This section determines, by LDA calculations in Quantum ESPRESSO, the biaxial strain in the (001) plane that brings the volume per atom of La2Co3Cu3 (Pmmm) to 14.67 Å³ within 0.03 Å³. Runs can be performed at -2.4, -1.2, 0, +1.2 and +2.4 %, and at no other setting.

Run 1: at -2.4 %, result 14.27 Å³. The setting -1.2 % is chosen next, since the value so far is too low and stretching a crystal usually gives it more volume. The calculation at -1.2 % gives 14.36 Å³.

A straight line through the two most recent runs puts the target at roughly +2.9 %. The next run uses +2.4 %, the closest possible setting, and yields 14.80 Å³. The linear estimate based on the last two runs is +1.3 %. At +1.2 %, the nearest setting available, the result is 14.66 Å³. The deviation from 14.67 Å³ is within the tolerance. The search is complete after four runs.

Every run from the preceding description appears in the table below, in sequence.

| strain (%) | volume per atom (Å³) |
|---|---|
| -2.4 | 14.27 |
| -1.2 | 14.36 |
| 2.4 | 14.80 |
| 1.2 | 14.66 |